Calculations with PBE in VASP 6.6.1, made for one candidate at a time, are used to identify which of 16 crystals that contain germanium has a minimum direct gap of 4.58 eV, within 0.10 eV.

Each candidate's mean atomic mass, known beforehand, is given in the following table.

| candidate | mean atomic mass (u) |
|---|---|
| K2Au2GeSe4 (Fddd) | 95.63 |
| GeSnTeS (R3m) | 87.75 |
| Rb2GeS3 (C2/m) | 56.62 |
| Zr3GeO8 (Cmmm) | 39.52 |
| SiGe3O8 (P2/m) | 31.16 |
| MgGeO3 (R32) | 28.99 |
| Ti2GePbO6 (I4mm) | 47.16 |
| GeO2 (Cc) | 34.88 |
| TiGe2SnO6 (Pmm2) | 40.78 |
| Si3GeO8 (P3) | 23.74 |
| RbGeBr3 (cubic perovskite) | 79.56 |
| Ti3GeO8 (Cmmm) | 28.69 |
| GeO2 (Pna2_1) | 34.88 |
| ZrTiGe2O6 (R3m) | 38.03 |
| CsGeIBr2 (P4/mmm) | 98.45 |
| La2SiGeO7 (Cm) | 44.59 |

For crystals that contain germanium, earlier results indicate that the minimum direct gap is mostly smaller where the mean atomic mass is higher. This trend guides the choice.

The search starts with La2SiGeO7, whose minimum direct gap is found to be 4.30 eV. Too low a result leads to ZrTiGe2O6, a candidate with a lower mean atomic mass (38.03 u). The calculation gives 2.57 eV. For ZrTiGe2O6, the result departs from the target instead of approaching it, so the mean atomic mass alone does not decide the outcome. The search goes on. Since the result falls short of the target, the next candidate is Ti3GeO8, with a lower mean atomic mass of 28.69 u. Its result is 1.47 eV. With Ti3GeO8, the value moves away from the target despite the rule of thumb, so the mean atomic mass cannot be all that counts. The search proceeds. A lower mean atomic mass is needed after this low result, and Si3GeO8, at 23.74 u, is calculated next, giving 4.61 eV. This crystal is therefore the one sought, and the search ends.